Calculations with MACE-MPA-0 in MACE 0.3.16 are used to determine the pressure at which HfNbGe2O8 (P-4m2) has a density of 7.163 g/cm³, within 0.010 g/cm³. Calculations are available only at 0, 1.5, 3 and 4.5 GPa, so the question can be answered only for these settings.

A first calculation is made at 0 GPa and gives 7.026 g/cm³. It is known that pressure raises the density. With the current value too low, the search therefore continues at 3 GPa, where the result is 7.161 g/cm³. The result is close enough to the target value of 7.163 g/cm³, so the search ends after two runs.